Strain along [100] under uniaxial stress as a control parameter for the effective electron mass of TiGeO4 (Pmmm)

The question is at which strain along [100] under uniaxial stress the effective electron mass of TiGeO4 (Pmmm) reaches 0.504 mₑ, within 0.004 mₑ. We answer it with GLLB-SC calculations in GPAW 26.7.0. The crystal structures had been relaxed with PBE before these calculations. For this question, only the settings -2, -1, 0, +1 and +2 % are open to us in the runs.

Run 1 is made at 0 %. Result: 0.518 mₑ. That is too high. With one run we cannot tell which way to go, so a second run is made at +1 %. It gives 0.496 mₑ. Between 0 % and +1 % there is no further setting to try. Their results bracket the target of 0.504 mₑ, but neither lies within the tolerance, so the search stops here. We report +1 % as the closest, with 0.496 mₑ, and note that a linear interpolation places the target at about +0.6 %.